The volume per atom of FeNiBP (Pm) should come to 9.153 Å³, give or take 0.010 Å³. We vary the pressure and compute the volume per atom with PBEsol in VASP 6.6.1. The search is limited to 0, 2, 4, 6 and 8 GPa. Runs at other settings are not possible.

A first calculation at 0 GPa returns 9.441 Å³.

Because pressure lowers the volume per atom, a result that is too high calls for a move toward 2 GPa. That run gives 9.364 Å³.

The linear estimate is about 7.5 GPa. We use 8 GPa, the nearest setting, and obtain 9.153 Å³.

This is within the tolerance, so the search ends.